Target: a net spin moment per atom of 0.43 μB, within 0.01 μB. The candidates are 11 crystals that contain chromium. We run optB88-vdW calculations in SIESTA, one crystal after another. The crystal structures were relaxed beforehand with PBEsol. The table below shows the density of states near the Fermi level for each candidate. These values come from earlier calculations.

```
candidate,DOS within 0.2 eV of the Fermi level (states/eV per atom)
TiCrCN (R3m),0.679
ZrNbCrN3 (Imm2),0.463
CrCo2Si (Heusler),0.542
TiCrB3 (Cmcm),0.427
NbCrMoN3 (Imm2),0.435
TaNbCrN3 (Imm2),0.518
NbCrWN3 (Imm2),0.403
TiNbCrN3 (P3m1),0.390
TiCrO4 (Cmmm),0.267
Ti3CrN4 (C2/m),0.367
CrNiPd2O4 (P2/m),0.561
```

For crystals that contain chromium, earlier results link density of states near the Fermi level and net spin moment per atom. A higher density of states near the Fermi level usually means a larger net spin moment per atom. The choice follows that link. The first candidate is ZrNbCrN3. Its net spin moment per atom comes out as 0.35 μB. The value falls short. TaNbCrN3 has a higher density of states near the Fermi level, namely 0.518 states/eV per atom. We calculate it and get 0.43 μB. This is the crystal the search was after. It took two runs to find it.